Among 9 crystals that contain chlorine, find one with a density of 5.378 g/cm³ (tolerance 0.100 g/cm³). Calculations: PBE+D3 in CP2K, one candidate per run.

The table gives the mean atomic mass, known beforehand for all candidates.

```json
[
  {"candidate": "CsCl", "structure": "zinc blende", "mean atomic mass (u)": 84},
  {"candidate": "MgCdCl4", "structure": "C2/m", "mean atomic mass (u)": 46},
  {"candidate": "Cs4As3Cl3", "structure": "Cm", "mean atomic mass (u)": 86},
  {"candidate": "Cs2GeSnBrCl5", "structure": "Pmmm", "mean atomic mass (u)": 71},
  {"candidate": "AlAuCl4", "structure": "R-3m", "mean atomic mass (u)": 61},
  {"candidate": "BiSCl", "structure": "Pnma", "mean atomic mass (u)": 92},
  {"candidate": "LiAgBrCl", "structure": "P4/mmm", "mean atomic mass (u)": 58},
  {"candidate": "BiSbSe2Cl2", "structure": "P2_1/m", "mean atomic mass (u)": 93},
  {"candidate": "LiCl", "structure": "CsCl type", "mean atomic mass (u)": 21}
]
```

Going by past results for crystals that contain chlorine, those with a higher mean atomic mass mostly show a higher density, and the candidate is chosen accordingly. First candidate LiCl, result 2.010 g/cm³. Too low. A higher mean atomic mass should help, so the next candidate is CsCl, with a mean atomic mass of 84 u. It gives 2.345 g/cm³. Fell short. Next, BiSbSe2Cl2, whose mean atomic mass is higher at 93 u, gives 5.446 g/cm³. This crystal fits, so the search stops.